# Pressure needed for a chosen lattice parameter a in FePt (P4/mmm)

At what pressure does the lattice parameter a of FePt (P4/mmm) reach 2.6788 Å, within 0.0020 Å? Calculations with MEAM in LAMMPS were used to find out. Calculations are available only at the following settings: 0, 5, 10 and 20 GPa.

The first run, at 0 GPa, gives 2.6950 Å. The value so far is too high. Since pressure usually shortens the lattice parameters, the next setting to try is 5 GPa, which gives 2.6839 Å.

That moved toward the target without reaching it. Going further, to 10 GPa, gives 2.6746 Å. No setting reaches the target within the tolerance. The target of 2.6788 Å lies between the results for 5 GPa and 10 GPa, which are neighbours, but neither is close enough. The nearer one is 10 GPa, with 2.6746 Å. A straight line between the two results would hit the target at about 7.7 GPa.

Each run discussed above appears in the table below, in the order it was performed.

\begin{tabular}{lr}
\hline
pressure (GPa) & a (Å) \\
\hline
0 & 2.6950 \\
5 & 2.6839 \\
10 & 2.6746 \\
\hline
\end{tabular}